Adjusting biaxial strain in the (0001) plane to bring Al2Ga3InAs6 (P31m) to a target band gap

For Al2Ga3InAs6 (P31m) I look for the biaxial strain in the (0001) plane that brings the band gap to 0.376 eV, give or take 0.020 eV, using PBEsol in the unnamed plane-wave code. The settings available to me are -0.8, 0, +0.8 and +1.6 %, and no others.

Run 1, at 0 %, gives 0.409 eV. That is too high, and one run does not tell me which way to move, so I try −0.8 % next. It gives 0.481 eV. The value moved away from the target, so I switch to the other side, +0.8 %, and get 0.328 eV. Between 0 % and +0.8 % there is no further setting to try. Their results bracket 0.376 eV, but neither falls within the tolerance. I note 0 % as the closest, with 0.409 eV, and a linear estimate of about +0.33 % for where 0.376 eV would be reached.